I want to know at which pressure the lattice parameter b of KSnI2Br (Amm2) reaches 11.807 Å, within 0.040 Å. I answer this with PBEsol calculations in VASP. The available runs cover 0, 1.5, 3 and 6 GPa and nothing in between.

Starting at 1.5 GPa, I obtain 12.040 Å.

With the value too high, I used what is known from physics: pressure usually shortens the lattice parameters. That pointed me to 3 GPa, and the run gave 11.828 Å.

That is within the tolerance, so I ended the search here after two runs.